Steering Ge (diamond) towards a target pressure through the biaxial strain in the plane normal to [111]

The aim here is to find the biaxial strain in the plane normal to [111] at which Ge (diamond) has a pressure of 1.4 GPa, give or take 0.2 GPa, using calculations with PBEsol in the unnamed plane-wave code. The calculations can only be run at a fixed set of settings, however: -2.5, -2.08, -1.25, -0.83, -0.42, +0.42, +0.83, +1.25, +1.67 and +2.5 %.

Starting at +0.42 %, we obtain -0.4 GPa. At this point the value is too low. It is well established that stretching a crystal lowers the pressure in it, so -0.42 % is the sensible next step. It gives 0.5 GPa. A linear estimate from the last two runs points to roughly -1.26 %, so the next run is at -1.25 %, the nearest available, giving 1.4 GPa. The result is within the tolerance, so the search finishes after three runs.